Strain along [001] under uniaxial stress as a means of setting the maximum zone-centre phonon frequency without LO shift of WO3 (ReO3 type)

This page records a search for the strain along [001] under uniaxial stress that brings the maximum zone-centre phonon frequency without LO shift of WO3 (ReO3 type) to 671 cm⁻¹ (tolerance 4 cm⁻¹), using WC as implemented in SIESTA. Runs can be carried out at -1.6, -0.8, 0, +0.8 and +1.6 % and at no other settings.

At 0 %, the initial calculation yields 601 cm⁻¹. A second run at +0.8 % is needed to find the direction, since the value so far is too low. It returns 600 cm⁻¹.

Since the last change was in the wrong direction, −1.6 % is tried instead and yields 670 cm⁻¹. This value meets the target within the tolerance, and the search is therefore complete.